The aim is a volume per atom of 14.41 Å³ for Ni3PdGe4 (Pm), within 0.06 Å³, and the setting to vary is the pressure. Each run is a PET-OMat-S calculation in UPET. The runs I have available cover 0, 5, 10 and 15 GPa and nothing in between.

The first run, at 5 GPa, gives 13.91 Å³.

So far the result is too low, and I know that pressure lowers the volume per atom. That points me to 0 GPa. It gives 14.42 Å³.

This is close enough to the target of 14.41 Å³, and the search ends after two runs.

For exactly 14.41 Å³, interpolation between the runs gives about 0.10 GPa.